# Locating the biaxial strain in the (001) plane at which BeSe (zinc blende) attains a required phonon-limited hole mobility at 300 K

At which biaxial strain in the (001) plane does the phonon-limited hole mobility at 300 K of BeSe (zinc blende) come to 470.58 cm²/(V s) within 20.00 cm²/(V s)? This was determined from a series of PBEsol calculations performed with Quantum ESPRESSO 7.5. Mobilities combine HSE06 bands (VASP) with GGA electron–phonon couplings (Quantum ESPRESSO). Runs are available at -2.25, -1.5, -0.75 and 0 % and at no other settings.

The first run, at 0 %, gives 279.91 cm²/(V s). An undershoot at the very first run, which used the outermost setting, leaves a single direction open. Moving one step in that direction, to −1.5 %, gives 430.17 cm²/(V s). The last two values, joined by a straight line, point to about −1.90 %. Since −2.25 % is the closest available setting, it was used next and gives 527.70 cm²/(V s). Although the target of 470.58 cm²/(V s) is bracketed by the results for the adjacent settings −2.25 % and −1.5 %, both lie outside the tolerance. Of the two, −1.5 % gives the closer value, 430.17 cm²/(V s). Linear interpolation suggests that the target would be reached at roughly −1.81 %.

The following table gives every run mentioned above, in the sequence in which the runs were carried out.

| strain (%) | hole mobility at 300 K (cm²/(V s)) |
|---|---|
| 0 | 279.91 |
| −1.5 | 430.17 |
| −2.25 | 527.70 |